Problem: at which biaxial strain in the (001) plane does the maximum zone-centre phonon frequency without LO shift of Ga2SbAs (P-4m2) reach 244.6 cm⁻¹, to within 1.0 cm⁻¹? We answer this with r2SCAN calculations in GPAW 26.7.0. Keep in mind that calculations are available only at -2.4, -1.2, 0, +1.2 and +2.4 %, so the answer has to be one of these settings.

The first run, at 0 %, gives 248.9 cm⁻¹. Too high. To learn which direction helps, we make a second run at −2.4 % and obtain 258.3 cm⁻¹. From the last two runs, a linear estimate gives roughly +1.1 %. The closest available choice is +1.2 %, where we find 244.4 cm⁻¹. That is close enough to the target of 244.6 cm⁻¹, and the search ends after three runs.